The question addressed here is at which pressure the density of Sc3InN4 (Pm-3m) comes to 5.78 g/cm³ within 0.02 g/cm³. Calculations with r2SCAN in the unnamed code provide the answer. Runs can be carried out at 0, 5, 10, 15 and 20 GPa, and at no other setting.

The first run, at 0 GPa, gives 5.41 g/cm³. The value obtained so far is too low. Since pressure raises the density, the next run uses 10 GPa, which gives 5.66 g/cm³. The last two runs, joined by a straight line, point to roughly 14.8 GPa. At 15 GPa, the closest setting that can be used, the result is 5.77 g/cm³. With the result inside the tolerance, the search is complete after three runs.